We want the biaxial strain in the (010) plane that brings the volume per atom of La2Ti2O7 (Cmc2_1) to 12.43 Å³. A deviation of up to 0.01 Å³ is accepted. The runs use PBEsol, in the unnamed code. The available settings are -1.5, -1, -0.5 and 0 %. No others can be run.

To begin, we take −1.5 %. This yields 12.21 Å³. The current value is too low. It is known that stretching a crystal usually gives it more volume. This points towards −0.5 %, which gives 12.36 Å³. Fit a straight line to the last two points. It meets the target at about −0.03 %. So the next run is at 0 %, the nearest setting, and gives 12.43 Å³. This is within the tolerance, so the search ends.